For Al2CoNi (P4/mmm), the biaxial strain in the (100) plane that brings the Fermi velocity to 3.66 ×10⁵ m/s within 0.01 ×10⁵ m/s was sought through calculations with PBE in FLEUR. Before the present calculations, all structures had been relaxed using PBEsol. Only the values -1.2, 0, +1.2 and +2.4 % can be sampled in the calculations.

A first run was made at 0 % and gave 3.79 ×10⁵ m/s.

The result exceeds the target. Since one run cannot indicate the direction, a further run was made at +1.2 %, which yielded 3.91 ×10⁵ m/s.

By a linear estimate, the target is reached at about -1.3 %. The run at the nearest setting, -1.2 %, yielded 3.66 ×10⁵ m/s.

This result is within the tolerance, so the search was concluded.